We want to find, among 13 crystals of space group R-3m, one with a minimum direct gap of 4.62 eV (within 0.09 eV). Each candidate is calculated in turn using r2SCAN+rVV10 in VASP. The atomic positions and cell shapes were taken from a prior r2SCAN+D3(BJ) relaxation. For each candidate, the known mean atomic mass is given in the following table.

| candidate | mean atomic mass (u) |
|---|---|
| ZrSe2 | 83.06 |
| Sb2Te3 | 125.26 |
| AlTe | 77.29 |
| ZrO2 | 41.07 |
| Bi2Te3 | 160.15 |
| In2Se3 | 93.31 |
| Tl2O | 141.59 |
| BTe | 69.20 |
| Bi2S3 | 102.83 |
| Bi2Te2S | 141.04 |
| Ga2S3 | 47.13 |
| ZrS2 | 51.78 |
| La2GeBr2 | 102.05 |

In crystals of space group R-3m, the mean atomic mass and minimum direct gap have tended to move in opposite directions in earlier results: a higher mean atomic mass mostly means a smaller minimum direct gap. That guides the search.

The first candidate, Sb2Te3, gives 0.26 eV. This is too low. Going to a lower mean atomic mass leads to ZrO2, at 41.07 u, which gives 4.66 eV. So this is the one, and the search ends after two runs.